Target: a density of 7.844 g/cm³, within 0.100 g/cm³. Candidates: 11 crystals that contain selenium. Each is calculated in turn with Stillinger-Weber in LAMMPS 22 Jul 2025.

The following table gives each candidate with its mean atomic mass, known beforehand.

| candidate | structure | mean atomic mass (u) |
|---|---|---|
| Cd4Se3S | Cm | 90 |
| Cd2HgSe2S | Imm2 | 103 |
| Hg7Se2S5 | I-4m2 | 123 |
| Cd3Se2S | Cmc2_1 | 88 |
| Zn6Te5Se | C2 | 92 |
| Zn2CdSeS2 | Imm2 | 64 |
| Cd2SeS | P6_3mc | 84 |
| Cd2HgSeS2 | I-4m2 | 95 |
| Hg3SeS2 | P3m1 | 124 |
| ZnCd6Te6Se | Cm | 113 |
| CdHg3Te3Se | Pmm2 | 147 |

For crystals that contain selenium, earlier results link the mean atomic mass to the density. A higher mean atomic mass mostly means a higher density. Candidates are chosen accordingly.

The search starts with Zn2CdSeS2. The calculated density is 4.786 g/cm³. The value lies below the target. So the next candidate should have a higher mean atomic mass. Hg3SeS2 is chosen, at 124 u. Its result is 7.907 g/cm³. Its value meets the target of 7.844 g/cm³ within the tolerance. The search stops with this crystal.